# Which of the crystals that contain tantalum has the wanted maximum zone-centre phonon frequency without LO shift

Here the question is which of 9 crystals that contain tantalum gives a maximum zone-centre phonon frequency without LO shift of 666.77 cm⁻¹. A deviation of 10.00 cm⁻¹ is allowed. The maximum zone-centre phonon frequency without LO shift is calculated candidate by candidate, using PET-MAD-S 1.6 in UPET.

Each candidate's volume per atom comes from an earlier calculation. The table gathers these values.

| candidate | volume per atom (Å³) |
|---|---|
| TaC (zinc blende) | 14.0 |
| HfTa2N3 (P-3m1) | 11.0 |
| TaVS5 (Pm) | 20.9 |
| HfTa4C5 (C2/m) | 11.3 |
| Ta3NbC2 (C2/m) | 13.9 |
| Ta2WGe6 (C222) | 15.6 |
| TaNbB2 (P4/mmm) | 12.3 |
| TaNb3N4 (P-6m2) | 10.7 |
| Hf2TaNbSi4 (Pmmm) | 16.6 |

The choice is guided by earlier results. In crystals that contain tantalum, the volume per atom and the maximum zone-centre phonon frequency without LO shift mostly move in opposite directions. A larger volume per atom points to a lower maximum zone-centre phonon frequency without LO shift.

The search begins with HfTa4C5. The maximum zone-centre phonon frequency without LO shift is 629.34 cm⁻¹. The value falls short. So the search moves to a smaller volume per atom. Next is TaNb3N4, with 10.7 Å³. It yields 668.38 cm⁻¹. That is close enough to 666.77 cm⁻¹. So this crystal is the answer. It took two runs.